Locating a crystal with a set maximum zone-centre phonon frequency without LO shift among crystals that contain rhodium

Which of 10 crystals that contain rhodium has a maximum zone-centre phonon frequency without LO shift of 222.1 cm⁻¹, within 7.0 cm⁻¹? Candidates are run in turn with MACE-MPA-0 in MACE.

The mean nearest-neighbour distance of each candidate is known from earlier calculations and is listed below.

```
candidate  structure  mean nearest-neighbour distance (Å)
Rh5Re3          Pmm2                                 2.68
Y2ZnRh        P4/mmm                                 3.01
TaCo2Rh       P4/mmm                                 2.64
NbRh6Ge6      P6/mmm                                 2.53
ZnCuRh4O8      F-43m                                 2.04
RhRu            R-3m                                 2.71
Al4CuRh       P4/mmm                                 2.53
AlNiRh          P3m1                                 2.47
Co4Rh         I4/mmm                                 2.49
CoRh7Ru6        P3m1                                 2.65
```

In earlier results for crystals that contain rhodium, mean nearest-neighbour distances and maximum zone-centre phonon frequencies without LO shift mostly moved in opposite directions: a larger mean nearest-neighbour distance, a lower maximum zone-centre phonon frequency without LO shift. This trend guides the selection here. The first candidate is NbRh6Ge6. Its maximum zone-centre phonon frequency without LO shift comes out as 300.4 cm⁻¹. Since the result is above target, RhRu is chosen for its larger mean nearest-neighbour distance of 2.71 Å. It gives 182.3 cm⁻¹. A straight line through the two latest points meets the target near a mean nearest-neighbour distance of 2.65 Å, so CoRh7Ru6 (2.65 Å) is chosen. Result: 251.6 cm⁻¹. A straight line through the last two results puts the target at a mean nearest-neighbour distance of about 2.68 Å. Of the remaining candidates, Rh5Re3 (2.68 Å) is nearest. It gives 218.0 cm⁻¹. This is the crystal that was looked for, and the search ends.